For Ti2CN (R-3m), we search for the pressure that gives a change in volume per atom of -3.193 %, within 0.100 %, using r2SCAN+rVV10 as implemented in the unnamed code. We compute this quantity only at 2.5, 5, 7.5 and 10 GPa.

The search begins at 2.5 GPa, which yields -0.860 %. Because the first run sits at an extreme setting and its value exceeds the target, every remaining candidate lies on one side. The next run uses 7.5 GPa and yields -2.475 %.

Drawing a straight line through the two latest results places the target at about 9.7 GPa. At the nearest setting, 10 GPa, we find -3.233 %. The result meets the tolerance, and no further runs are needed.